### Searching crystals that contain tin for a target band gap

To find a band gap of 2.91 eV within 0.10 eV among 16 crystals that contain tin, the candidates are calculated one by one with optB88-vdW in SIESTA. The crystal structures used in these calculations had previously been relaxed with r2SCAN. The table below lists each candidate together with its mean atomic mass, which is known beforehand.

```
candidate,structure,mean atomic mass (u)
GaSnBr5,Immm,84
Si2GeSnO8,P3,31
Ba3TiSn2O9,P-3m1,56
ZrPtSn,half-Heusler,135
SiGe2Sn3O12,P2,40
ZnSnSb2,I-42d,107
Si2Sn3,Cm,82
BaAl2SnO6,P4/mmm,41
BaSc2SnO6,P4/mmm,44
TiSiSn2O8,P3m1,37
ZrSnPb2O6,P4mm,72
HgSnPb2Te4,P2/m,156
Cu2ZnSnSe4,I-4,78
In4Au4Sn3Sb,Pm,144
ZrSnS4,Imma,56
HfSn3O8,P-42m,55
```

For crystals that contain tin, earlier results indicate that the mean atomic mass and the band gap mostly move in opposite directions: a higher mean atomic mass tends to accompany a smaller value of band gap. The choice of candidates follows this.

The calculation for Si2Sn3, taken first, yields 0.00 eV. The result lies below the target. The search therefore moves to TiSiSn2O8, whose mean atomic mass is lower at 37 u, and obtains 2.89 eV. With this result the search for a crystal matching 2.91 eV is complete.